For In2TeSe (R3m), the question was which pressure would bring the lattice parameter a to 4.0784 Å, within 0.0100 Å. Runs with r2SCAN+D3(BJ) in GPAW were made to settle it. Runs could be carried out only at 0, 2, 4 and 8 GPa, so the search was restricted to these settings.

The search started with a run at 0 GPa, which gave 4.1618 Å. Given a value that was too high, and given that pressure usually shortens the lattice parameters, the search moved to 2 GPa. The calculation returned 4.0987 Å. Moving the right way but not far enough, we took a further step to 4 GPa. It gave 4.0447 Å. We found that the target of 4.0784 Å fell between the results for 2 GPa and 4 GPa, which were adjacent settings. Neither was within the tolerance. The best available setting was therefore 2 GPa, with 4.0987 Å, and a straight line between the two results suggested about 2.8 GPa.